## Share of S replaced by Te as a route to a target formation energy in MgAg2GeS4 (Ama2)

The share of S replaced by Te is varied until the formation energy of MgAg2GeS4 (Ama2) comes to -0.38 eV/atom, within 0.03 eV/atom. The runs use PBEsol in Quantum ESPRESSO. The search is limited to the settings 0, 25, 62.5, 87.5 and 100 %, since runs are possible there and nowhere else.

The first run, at 87.5 %, gives -0.23 eV/atom. The value is too high. With only one run the direction is unknown, so the next run is at 100 %. It gives -0.19 eV/atom. Drawing a straight line through the last two results puts the target near 41 %. The next run is at 25 %, the nearest setting available, and gives -0.44 eV/atom. The target lies between the results at 25 % and 87.5 %, so the next run is at 62.5 %, between them. It gives -0.30 eV/atom. Among the available settings, none hits the target. The results for 25 % and 62.5 % bracket -0.38 eV/atom, and these two settings are neighbours. The better of them is 25 %, with -0.44 eV/atom. By linear interpolation, the target would be reached at roughly 41 %.

The runs above are gathered in one table, in the order of calculation.

| share replaced (%) | formation energy (eV/atom) |
|---|---|
| 87.5 | -0.23 |
| 100 | -0.19 |
| 25 | -0.44 |
| 62.5 | -0.30 |